### Finding the pressure at which Cu3Au4PdSn4 (C2/m) reaches a given lattice parameter c

We want to find the pressure that brings the lattice parameter c of Cu3Au4PdSn4 (C2/m) to 5.67 Å, with a tolerance of 0.01 Å, using PBEsol calculations in SIESTA. Only the settings 0, 1.5, 3 and 6 GPa are open to calculation, so the search proceeds over this list alone.

Our first run is made at 0 GPa, and it gives 5.77 Å. So far the value is too high. Since pressure usually shortens the lattice parameters, the next setting should lie on the side that corrects this, and we therefore try 3 GPa, which gives 5.72 Å. A linear estimate from the last two points puts the target at roughly 6.0 GPa, so the next run is at 6 GPa, the nearest setting we can use. It yields 5.67 Å. The result is within the tolerance of the target, so we stop here, having made three runs.